The aim is to find the biaxial strain in the (001) plane at which the in-plane stress of SiGe3 (P2_1/m) reaches -1.7 GPa, to within 0.3 GPa. This is answered with PBEsol calculations in GPAW. The available runs are restricted to -2, -1, +1 and +2 %.

A first calculation at +2 % returns 3.2 GPa. The value so far is too high. Since more stretching needs more tensile stress, the next setting lies on the side this indicates, and +1 % gives 1.6 GPa. On a linear estimate from the two most recent runs, the target lies near -1.1 %. A run at -1 %, the nearest available setting, gives -1.8 GPa. This falls within tolerance, so the search is complete after three runs.